### The pressure at which W3Mo5N8 (P-3m1) attains a specified lattice parameter a

The aim is to find the pressure at which W3Mo5N8 (P-3m1) attains a lattice parameter a of 2.826 Å (tolerance 0.001 Å). Calculations with PBEsol in Quantum ESPRESSO 7.5 are used to answer this. The admissible settings are limited to 0, 3, 6 and 12 GPa.

The first run, at 0 GPa, gives 2.834 Å. At this stage the result is too high. It is known that pressure usually shortens the lattice parameters. The search therefore moves to 6 GPa, where the value is 2.819 Å.

A straight line through the last two runs reaches the target at about 3.2 GPa. The nearest available setting, 3 GPa, gives 2.826 Å. The target is thereby reached within the tolerance, which ends the search after a total of three runs.